**Setting the volume per atom of Ta2VMoO8 (Cm) by adjusting the biaxial strain in the (001) plane**

This page records a search for the biaxial strain in the (001) plane at which the volume per atom of Ta2VMoO8 (Cm) comes to 13.159 Å³, with a tolerance of 0.010 Å³. All runs use PBE in the unnamed plane-wave code. The runs are restricted to -1, -0.5, 0, +0.5 and +1 %. No other settings can be used.

We start at 0 %, which gives 13.229 Å³.
The value so far is too high. Since stretching a crystal usually gives it more volume, the next run moves to −0.5 %, which gives 13.153 Å³.
That is within the tolerance, and the search is complete.
An interpolation between the runs puts exactly 13.159 Å³ at roughly −0.461 %.